**Searching crystals that contain copper for a chosen effective electron mass**

Here are 10 crystals that contain copper. We want one whose effective electron mass comes to 0.35 mₑ, within 0.02 mₑ. Candidates are calculated one after another with PBEsol in the unnamed code.

The band gap of every candidate is known from previous calculations. Here they are.

```
candidate	structure	band gap (eV)
Cu2Se	Pn-3m	1.65
Be2GaCuS4	I-42m	2.09
Ga3CuP2Se2	P-4m2	0.44
LiCuS	P-42m	0.69
LaCuO2	R-3m	2.38
Cu2HgSiS4	I-42m	0.50
AlGaCu2O4	P-3m1	1.37
CuAuRe2O8	I-4	0.78
LiTa2CuO6	R-3	0.97
ZnCu2SiSeS3	Cm	1.01
```

Earlier results for crystals that contain copper show a pattern. Those with a larger band gap mostly have a larger effective electron mass. That helps steer the search. The search opens with LaCuO2. Its effective electron mass is 0.73 mₑ. This is above the target. A candidate with a smaller band gap should help, and Cu2Se has one, at 1.65 eV. Its result is 0.35 mₑ. This crystal is the one the search was looking for.